A target mean nearest-neighbour distance among crystals of three elements

We want a crystal with a mean nearest-neighbour distance of 2.7858 Å, to within 0.0200 Å, from a list of 11 crystals of three elements. The calculations, with SG4 in VASP 6.6.1, go one candidate at a time.

To guide the choice, the table below gives the mean atomic mass of each candidate, which is known in advance.

```
candidate	mean atomic mass (u)
AlAgSe2 (P-4m2)	73
BaPbO3 (cubic perovskite)	79
Bi5As3Te6 (Pm)	145
CdPbAs2 (I-42d)	117
LaLuSe3 (Pnma)	110
Bi3As5Te6 (Pm)	126
ZnSnTe2 (R-3m)	110
TiSnO4 (I-4m2)	38
Ba2MgO3 (P-3m1)	58
MgHgTe2 (P-4m2)	120
Sc2GaCu (P4/mmm)	56
```

Earlier results for crystals of three elements show that those with a higher mean atomic mass mostly have a larger mean nearest-neighbour distance as well. This trend guides the choice among the candidates.

1. For Ba2MgO3, tried first, the mean nearest-neighbour distance is 2.5040 Å.
2. This is too low, so the next candidate should have a higher mean atomic mass: BaPbO3, with 79 u. It gives 2.3200 Å.
3. Contrary to what the mean atomic mass suggested, BaPbO3 takes the result further from the target. The rule of thumb has its limits, and we carry on. To bring the value up toward the target, we take Bi5As3Te6, with a higher mean atomic mass of 145 u. Its result is 2.9002 Å.
4. A straight line through the last two results puts the target at a mean atomic mass of about 132 u. Of the candidates left, Bi3As5Te6 comes nearest (126 u), and it gives 2.8312 Å.
5. The result is above the target. Turning to a crystal with a lower mean atomic mass, we pick MgHgTe2 (120 u) and get 2.7926 Å.

The value now falls within the accepted range around the target, so this is the crystal the search was after.